Finding the thickness of a film with (10-10) faces that gives Ta2C (CdI2 type) a chosen surface energy

At what thickness of a film with (10-10) faces does the surface energy of Ta2C (CdI2 type) come to 3.842 J/m², within 0.006 J/m²? I answered this with PBEsol calculations in Quantum ESPRESSO 7.5. In practice, runs were possible at the following settings and no others: 5.4, 8, 10.7 and 13.4 Å.

A first run was made at 8 Å, and the result is 3.940 J/m². This is too high. One result is not enough to tell which way to move, so a second run was done at 10.7 Å, and it gives 3.949 J/m².

Going the other way, to 5.4 Å, gives 3.846 J/m². This is within the tolerance, so the search ended here.